Finding a crystal with a target bulk modulus among crystals that contain potassium

Using UPET with PET-OMAD-S, we calculate the bulk modulus of 13 crystals that contain potassium one by one until one comes to 17.57 GPa, within 0.60 GPa. Earlier calculations already provide the mean nearest-neighbour distance for every candidate, listed here.

<table>
<tr><th>candidate</th><th>mean nearest-neighbour distance (Å)</th></tr>
<tr><td>K4HgP2 (R-3m)</td><td>2.888</td></tr>
<tr><td>K2HCl (P4/mmm)</td><td>3.032</td></tr>
<tr><td>K4IF3 (Pm-3m)</td><td>3.039</td></tr>
<tr><td>KC (I4_1/acd)</td><td>2.120</td></tr>
<tr><td>K3NaH4 (Pm-3m)</td><td>2.723</td></tr>
<tr><td>CsK3Cl4 (Pm-3m)</td><td>3.236</td></tr>
<tr><td>CsK3F4 (Pm-3m)</td><td>2.767</td></tr>
<tr><td>K3NaAg8S6 (Cm)</td><td>2.624</td></tr>
<tr><td>K3Cu3P2 (R-3m)</td><td>2.650</td></tr>
<tr><td>K2AuP (Cmcm)</td><td>2.831</td></tr>
<tr><td>K4PBr (R-3m)</td><td>3.194</td></tr>
<tr><td>Cs3KH4 (Pm-3m)</td><td>3.064</td></tr>
<tr><td>CsK3Br4 (Pm-3m)</td><td>3.386</td></tr>
</table>

The choice is guided by earlier results for crystals that contain potassium: where the mean nearest-neighbour distance is larger, the bulk modulus is mostly lower. We begin with CsK3Br4, which gives 13.31 GPa. This is too low, so the next candidate has a smaller mean nearest-neighbour distance: K4PBr, with 3.194 Å. It gives 10.46 GPa. With K4PBr, the result moved away from the target despite its mean nearest-neighbour distance. The mean nearest-neighbour distance is therefore not all that counts, and we continue. Since the value is below the target, we turn to K2AuP, with a smaller mean nearest-neighbour distance of 2.831 Å. It returns 21.67 GPa. The straight line through the last two results reaches the target at a mean nearest-neighbour distance of about 2.964 Å. Next is K2HCl, whose mean nearest-neighbour distance of 3.032 Å is nearest, and the result is 15.98 GPa. To raise the value, the next candidate has a smaller mean nearest-neighbour distance. This is K4HgP2 at 2.888 Å, giving 17.50 GPa. That meets the target of 17.57 GPa within the tolerance. The search ends here, after five runs.